Among 11 crystals that contain gallium, one with a Young's modulus of 318.67 GPa to within 8.00 GPa was sought. Candidates were calculated one at a time with PET-MAD-S 1.6 in UPET 0.3.1.

From earlier calculations, the formation energy is already known for every candidate. These values are collected below.

```
candidate           formation energy (eV/atom)
AlGaInAs3 (C222_1)                      −0.463
Al2GaInSb4 (Pm)                         −0.227
Al3Ga3Sb5As (P3m1)                      −0.272
Al2GaBN4 (Fmm2)                         −1.123
GaN (wurtzite)                          −0.677
Al3GaSb2As2 (Pmm2)                      −0.379
Ga2InAsP2 (I-4m2)                       −0.427
LiGaPdH6 (P-31c)                         0.055
Th3Al2GaRh3 (Amm2)                      −0.977
Ga10Sb7As2P (Pm)                        −0.270
Al2GaInN4 (Pm)                          −0.976
```

The choice of candidates was guided by earlier results for crystals that contain gallium, in which those with a higher formation energy mostly show a lower Young's modulus.

1. To begin, Ga2InAsP2 is taken, giving a Young's modulus of 97.75 GPa.
2. Since the value falls short, a candidate with a lower formation energy comes next. That is Al2GaBN4 (−1.123 eV/atom), which gives 316.07 GPa.

Because this result lies within the tolerance, this crystal is the one sought, identified after two runs.